### Adjusting the pressure to obtain a chosen lattice parameter b for H4C9N2O (C2/m)

To find out at which pressure the lattice parameter b of H4C9N2O (C2/m) equals 15.490 Å to within 0.020 Å, a series of r2SCAN+D3(BJ) calculations was run in the unnamed code. Only the settings 0, 2, 4 and 6 GPa were available for the runs.

I started with a run at 2 GPa, which gives 15.725 Å. Physics gives a clear hint here: pressure usually shortens the lattice parameters. With the value too high, the next setting to try was 6 GPa, and it produced 15.483 Å. That is within the tolerance, so this run concluded the search. If one interpolates between the runs, the value of exactly 15.490 Å would lie at about 5.88 GPa.